Pressure required for a given lattice parameter c in MgH2 (rutile)

The pressure giving a lattice parameter c of 2.91 Å ± 0.01 Å for MgH2 (rutile) is sought. Runs are made with vdW-DF-C09 in SIESTA 5.4.2. Calculations can be carried out at 0, 4, 8 and 16 GPa and at no other settings.

Starting at 0 GPa, a value of 3.04 Å is found. The value so far is too high. Since pressure usually shortens the lattice parameters, the next setting was taken on the side this indicates: 4 GPa, which gave 3.00 Å. The last two runs, joined by a straight line, put the target near 13.0 GPa. At 16 GPa, the nearest available setting, 2.91 Å is obtained. The result lies within the tolerance of the target, so the search was ended after three runs.

A record of all runs, in chronological order, is given below.

| pressure (GPa) | c (Å) |
|---|---|
| 0 | 3.04 |
| 4 | 3.00 |
| 16 | 2.91 |